## Target band gap of BN (zinc blende): scan over strain along [001] under uniaxial stress

We searched for the strain along [001] under uniaxial stress that brought the band gap of BN (zinc blende) to 4.85 eV, within 0.02 eV, using r2SCAN calculations in the unnamed code. Calculations were possible only at 0, +1.2, +2.4 and +3.6 %, so the search was restricted to these settings.

The first run, at 0 %, gave 5.00 eV. The opening run sat at one end of the range of settings, and its result was too high. That left settings on one side only, and the run at +2.4 % that followed gave 4.73 eV. From the last two runs, a linear estimate placed the target near +1.3 %. We used the closest available setting, +1.2 %, and obtained 4.86 eV. This was within the tolerance, and the search ended there.